Search over pressure for a given effective hole mass of NaCl (rock salt)

Which pressure brings the effective hole mass of NaCl (rock salt) to 1.168 mₑ, within 0.010 mₑ? Calculations with PBEsol, done in GPAW, settle this. The choice of setting is limited to 0, 2, 4, 6 and 8 GPa.

At 0 GPa, the first run gives 1.240 mₑ. Run 1 was at an end of the available range. The value was too high. The search continues on the one remaining side. Setting 4 GPa gives 1.111 mₑ.

A straight line through the last two runs reaches the target at about 2.2 GPa. The nearest available setting is 2 GPa. It gives 1.165 mₑ. The result is close enough to the target. No further run is needed.